**Control of lattice parameter a in SnPb4Te5 (C2/m) by share of Te replaced by S**

The aim is to find the share of Te replaced by S that brings the lattice parameter a of SnPb4Te5 (C2/m) to 14.3067 Å with a tolerance of 0.0600 Å. Calculations are carried out at the PBEsol level in SIESTA. Runs are available exclusively at 0, 20, 60, 80 and 100 %, and no intermediate settings were examined.

The search begins at 100 %, where the value is 13.8526 Å. With the extreme setting yielding an insufficient value in the first run, the remaining candidates all lie on a single side. The subsequent calculation at 60 % returns 14.2755 Å. The target is reproduced within the tolerance, and the search terminates at this point.